**Finding a crystal with a given transverse speed of sound among crystals of space group P2/m**

Which of 11 crystals of space group P2/m has a transverse speed of sound of 2.12 km/s, within 0.03 km/s? We calculated the transverse speed of sound one candidate at a time with PET-OMat-S in UPET.

The candidates and their known mean atomic mass are as follows.

\begin{tabular}{lr}
\hline
candidate & mean atomic mass (u) \\
\hline
Co2CuAg & 72 \\
Fe7Co5Ni2 & 57 \\
Sc4FeCo3Rh4 & 69 \\
InAgAu2Sn4 & 136 \\
Hf4Si3Ge & 109 \\
CaY2Se4 & 76 \\
TiTaRu2 & 108 \\
Fe3Co3Ni2 & 58 \\
CoPdRu2Si8 & 49 \\
AlCu2Ag & 65 \\
Na4MnNiCl8 & 35 \\
\hline
\end{tabular}

Among crystals of space group P2/m, a higher mean atomic mass has mostly gone with a lower transverse speed of sound in earlier results, and this guides which candidate to try.

1. The search began with Co2CuAg, with a result of 2.44 km/s.
2. The result exceeds the target, so the next choice was CaY2Se4, with its higher mean atomic mass of 76 u. It gives 2.44 km/s.
3. Since the result is too high, we chose TiTaRu2, whose mean atomic mass is higher at 108 u, and obtained 2.02 km/s.

Taken together, the results so far and the rule guiding the search place the wanted crystal at a mean atomic mass between 76 u and 108 u, but none of the remaining untried candidates falls in that range. The closest result was that of TiTaRu2, at 2.02 km/s, so the search ends here after three runs without a match.